The aim is to find the shear strain between [001] and [110] at which RuSi (CsCl type) has a mean nearest-neighbour distance of 2.5169 Å within 0.0020 Å, using PBE calculations in CP2K 2026.2. Runs are available only at 0, +1.2, +2.4 and +3.6 %.

A first calculation at 0 % yields 2.5461 Å.

With the first run at an end of the range and its result too high, the remaining candidates lie on one side. +2.4 % is run next and gives 2.5173 Å. The value falls inside the tolerance, and the search ends here.